Among 9 crystals that contain tellurium, the one with a formation energy of -0.122 eV/atom is to be found, to within 0.020 eV/atom. The candidates are calculated one at a time in SIESTA with optB88-vdW. The following table lists the mean atomic mass of each candidate, which is already known.

```
candidate   structure  mean atomic mass (u)
In2TeSe            Cm                 109.1
CdSnTe2         P-6m2                 121.6
NaMn2InTe4      I-42m                  94.8
PdBiTe          P2_13                 147.7
Re2W2Te7Se         Pm                 142.7
Ga2TeSe            Cm                  86.5
Hg3TeS2          P3m1                 132.2
IrTe2            C2/m                 149.1
ZrVTe2S2        P-6m2                  76.9
```

For crystals that contain tellurium, the mean atomic mass and the formation energy have mostly risen together in earlier results: a higher mean atomic mass went with a higher formation energy. The next candidate is chosen on this basis. The first candidate is Re2W2Te7Se, for which a formation energy of 0.022 eV/atom is obtained. This result is too high, so a crystal with a lower mean atomic mass is chosen next: CdSnTe2, whose mean atomic mass is 121.6 u. It gives -0.121 eV/atom. The target, -0.122 eV/atom, is met within the tolerance, so the search ends with this crystal after two runs.